The question is at what pressure the minimum direct gap of ZnS (wurtzite) reaches 2.216 eV, to within 0.030 eV. It is answered by calculations with PBEsol in FLEUR. The set-up allows 0, 2.5, 5 and 7.5 GPa only, so any answer has to come from one of these.

At 0 GPa the calculation returns 2.165 eV. As the opening run used the end-most setting and the result was too low, the search can only go one way from here. 2.5 GPa gave 2.296 eV. Search ends without a match. The target of 2.216 eV falls between the results for 0 GPa and 2.5 GPa, adjacent settings, and both miss by more than the tolerance. Best available: 0 GPa, giving 2.165 eV. Linear interpolation puts the target at roughly 1.0 GPa.